**Matching a wanted band gap within crystals with the rock-salt structure that contain chlorine**

The search covers 8 crystals with the rock-salt structure that contain chlorine. Target: a band gap of 5.052 eV, within 0.200 eV. Each candidate is calculated in turn, with PBE in VASP. Below, each candidate appears with its known mean atomic mass.

<table>
<tr><th>candidate</th><th>mean atomic mass (u)</th></tr>
<tr><td>TlCl</td><td>119.91</td></tr>
<tr><td>LiCl</td><td>21.20</td></tr>
<tr><td>CuCl</td><td>49.50</td></tr>
<tr><td>RbCl</td><td>60.46</td></tr>
<tr><td>CsCl</td><td>84.18</td></tr>
<tr><td>AgCl</td><td>71.66</td></tr>
<tr><td>KCl</td><td>37.27</td></tr>
<tr><td>NaCl</td><td>29.22</td></tr>
</table>

For crystals with the rock-salt structure that contain chlorine, mean atomic mass and band gap tend to move in opposite directions. Earlier results show a higher mean atomic mass mostly paired with a smaller band gap. This steers the choice.

The search starts with AgCl. The result is 0.919 eV. The result is too low. Next is LiCl, with a lower mean atomic mass (21.20 u). It gives 6.285 eV. Fitting a straight line to the last two points gives a mean atomic mass of about 32.79 u. NaCl, at 29.22 u, is the nearest match left. It yields 5.001 eV. This crystal fits the requirement. No further candidates are needed.